# Locating the uniaxial strain along z at which Au (fcc) attains a given pressure

At which uniaxial strain along z does the pressure of Au (fcc) come to -3.6 GPa, to within 0.3 GPa? This question is addressed through LDA calculations carried out in the unnamed plane-wave code. The runs are restricted to -3, -2.5, -2, -1.5, -1, -0.5, +0.5, +1, +1.5, +2, +2.5 and +3 %, and no other settings are available.

The initial run was made at -3 % and produced 6.5 GPa.

The value obtained so far is too high. Since stretching a crystal lowers the pressure in it, the next run was made at -0.5 %, which gives 1.0 GPa.

On a straight-line estimate through the last two results, the target lies at about +1.59 %. The next run was therefore made at +1.5 %, the nearest possible setting, and gave -2.8 GPa.

A linear estimate from the last two results places the target at about +1.92 %. The run was made at +2 %, the closest setting available, and yielded -3.6 GPa.

The tolerance is met, and the search is accordingly closed.